I want to find the biaxial strain in the (111) plane at which Ti3AlN (Pm-3m) has a volume per atom of 14.10 Å³, to within 0.04 Å³. The runs use r2SCAN in VASP 6.6.1. The calculations can be set up at -3, -1.5, 0, +1.5 and +3 %, and at no other settings.

The run at 0 % comes out at 13.95 Å³. So far the result is too low. It is known that stretching a crystal usually gives it more volume. That points to +1.5 % as the next setting, and it gives 14.12 Å³. The target of 14.10 Å³ is now met within the tolerance, so the search ends after two runs. By interpolation, the value would be exactly 14.10 Å³ near +1.32 %.